# Selecting a crystal from films with (100) faces by its ionisation energy

Which of 9 films with (100) faces has an ionisation energy of 5.139 eV, within 0.090 eV? To answer this, the ionisation energy was calculated one candidate at a time using r2SCAN in the unnamed plane-wave code. The table below gives the mean nearest-neighbour distance for each candidate, taken from earlier calculations.

```
candidate         crystal structure                     film  mean nearest-neighbour distance (Å)
ThSiO4(100)                I4_1/amd                   10.7 Å                                 1.75
Ta2O5(100)                     Cmmm                    9.7 Å                                 1.92
TiWO5(100)                   Pmn2_1                    9.4 Å                                 1.78
Zn4TeSe2S(100)                I-42m                   14.2 Å                                 2.36
ZnAlNO(100)                  Pca2_1                    8.2 Å                                 1.81
Hf2Ti2SeO7(100)                   –  12 Å, Se at the surface                                 1.96
MgSn2Pb2Se5(100)               Imm2                    8.3 Å                                 2.72
Hf2Ti2TeO7(100)                   –  12 Å, Te at the surface                                 1.97
CdSO4(100)                   Pmn2_1                    6.5 Å                                 1.60
```

Previous results for films with (100) faces reveal a tendency for a larger mean nearest-neighbour distance to accompany a lower ionisation energy, and the candidates were chosen with this in mind.

The search begins with MgSn2Pb2Se5(100), for which the calculation gives 4.596 eV. Because the last result is too low, Zn4TeSe2S(100) was taken next, as its mean nearest-neighbour distance of 2.36 Å is smaller, and the calculation gives 4.800 eV. According to a straight line through the last two results, a mean nearest-neighbour distance of about 1.76 Å should meet the target. The closest of the remaining crystals is ThSiO4(100), with 1.75 Å, which gives 7.133 eV. Since the result is too high, I chose a crystal with a larger mean nearest-neighbour distance next, namely Hf2Ti2TeO7(100) (1.97 Å), and it gives 5.235 eV. Because none of the untried candidates has a mean nearest-neighbour distance between 1.97 Å and 2.36 Å, which is where the results and the search rule place the wanted crystal, we stopped after four runs. The closest value belonged to Hf2Ti2TeO7(100), namely 5.235 eV.